The question was at which share of Te replaced by Se the mean nearest-neighbour distance of TaMoTe4 (single layer) reached 2.5885 Å, within 0.0060 Å. I answered it with calculations using PBEsol in GPAW. The set of settings open to calculation was 0, 25, 50, 75 and 100 %, and nothing else.

My first run was at 100 %. It gave 2.5424 Å. The result from the first run, made at an end setting, was too low. Because no setting existed past that end, the search could only continue in one direction, and 75 % gave 2.5710 Å. From a linear estimate based on the last two runs, the target lay at about 60 %. I used 50 %, the nearest setting available, and got 2.6002 Å. The target of 2.5885 Å could not be reached with the available settings. It sat between the results for the adjacent settings 50 % and 75 %, neither of which was within the tolerance. 50 % was the closer one, at 2.6002 Å, and linear interpolation suggested about 60 %.

The runs described above, in the order they were made, were as follows:

```json
[
  {"share replaced (%)": 100, "mean nearest-neighbour distance (Å)": 2.5424},
  {"share replaced (%)": 75, "mean nearest-neighbour distance (Å)": 2.5710},
  {"share replaced (%)": 50, "mean nearest-neighbour distance (Å)": 2.6002}
]
```